Search among crystals of four elements for a specified volume per atom

Which of 11 crystals of four elements has a volume per atom of 11.7 Å³, within 0.7 Å³, was determined by calculating the volume per atom of the candidates one by one with PW91 in GPAW. The candidates are listed below together with their known mean atomic mass.

| candidate | structure | mean atomic mass (u) |
|---|---|---|
| HfSnTe2Se2 | C2 | 118 |
| BeCdSeS | R3m | 58 |
| SrTiAl2O6 | R32 | 29 |
| FeNiAuPt | Pmmm | 127 |
| Al2In2As3P | Amm2 | 67 |
| Zr3TaAl2C2 | P3m1 | 67 |
| TiPbSO2 | P4mm | 64 |
| Na2YTe2F | Cmmm | 68 |
| Li2ZrWO6 | R3 | 38 |
| Sr2CaMoO6 | Fm-3m | 41 |
| HfNbCN | P3m1 | 74 |

For crystals of four elements, earlier results indicate that the volume per atom is mostly larger when the mean atomic mass is higher. This relation was applied in selecting the candidates. The calculation for SrTiAl2O6, chosen as the first candidate, yielded 10.4 Å³. This result is too low, so a crystal with a higher mean atomic mass was chosen next: Li2ZrWO6, whose mean atomic mass is 38 u. It gave 11.0 Å³. This crystal is therefore the one that was sought, and the search was ended.